The task is to locate the share of O replaced by N for which the lattice parameter b of YTaO4 (P2/c) equals 5.61 Å, with a tolerance of 0.01 Å. All runs use MACE-MPA-0 in MACE 0.3.16. Calculations are available only at 0, 3.12, 6.25 and 12.5 %, so the question can be answered only for these settings.

The first run, at 0 %, gives 5.57 Å. Because the opening run at the extreme end of the range already produced a value below the target, the search could move in one direction only. At 3.12 % the result was 5.61 Å. The result is close enough to the target value of 5.61 Å, so the search ends after two runs.